## Searching crystals of space group P3m1 for a target maximum zone-centre phonon frequency without LO shift

Among 12 crystals of space group P3m1, we want one whose maximum zone-centre phonon frequency without LO shift comes to 630 cm⁻¹, within 20 cm⁻¹. Calculations run one candidate at a time with LDA in CP2K 2026.2. Below is the volume per atom of each candidate, as found in earlier calculations.

| candidate | volume per atom (Å³) |
|---|---|
| ScBAs2 | 17.3 |
| HgPbTe2 | 38.5 |
| Al4Sb3As | 26.8 |
| Si3PbC4 | 11.7 |
| Al3SbAs2 | 24.3 |
| Al3AsPN | 17.1 |
| ZnPbAsP | 23.7 |
| CuBiAsCl | 25.9 |
| In3P2N | 21.5 |
| TiSnSe4 | 22.8 |
| AlGa2Sb2As | 26.1 |
| InAgAsCl | 26.5 |

Past results for crystals of space group P3m1 point the way: a larger volume per atom has mostly come with a lower maximum zone-centre phonon frequency without LO shift, and the choice follows from that.

1. First up is ZnPbAsP, with a maximum zone-centre phonon frequency without LO shift of 300 cm⁻¹.
2. Below the target. Al3AsPN has a smaller volume per atom, 17.1 Å³, and gives 676 cm⁻¹.
3. From a straight line through the last two results, the target lies at a volume per atom of about 17.9 Å³. The best match left is ScBAs2, with 17.3 Å³, and it gives 636 cm⁻¹.

So this is the one, and no further candidates need checking.